**A target longitudinal speed of sound among crystals that contain bromine**

Among 11 crystals that contain bromine, we look for a longitudinal speed of sound of 2.8 km/s within 0.1 km/s, computing each candidate with PET-MAD-S 1.6 in UPET.

The table below lists the volume per atom of each candidate from earlier calculations.

\begin{tabular}{lr}
\hline
candidate & volume per atom (Å³) \\
\hline
PdPtBr8 (Imm2) & 27.49 \\
Ba2BrClF2 (P2\_1/m) & 24.49 \\
Na4Br3F (Pm-3m) & 23.64 \\
Ca3BBr3N2 (R32) & 24.87 \\
CsRbBr2 (R-3m) & 45.15 \\
NaAgBr2 (P4/mmm) & 25.07 \\
Cs2Pb2Br3Cl3 (Pmmm) & 39.19 \\
Cu4Br3Cl (Pm-3m) & 18.39 \\
NaAgBr2 (P3m1) & 25.22 \\
KBr (CsCl type) & 31.64 \\
KLi3Tl2I3Br3 (Cm) & 31.13 \\
\hline
\end{tabular}

Among crystals that contain bromine, a larger volume per atom has mostly gone together with a lower longitudinal speed of sound in earlier results, and the search makes use of this. We start with Ba2BrClF2. The calculation gives 3.7 km/s. To lower the result, we pick Cs2Pb2Br3Cl3, whose volume per atom is larger at 39.19 Å³. The calculation gives 2.8 km/s. The result lies within the tolerance. We take this crystal as the answer and end the search.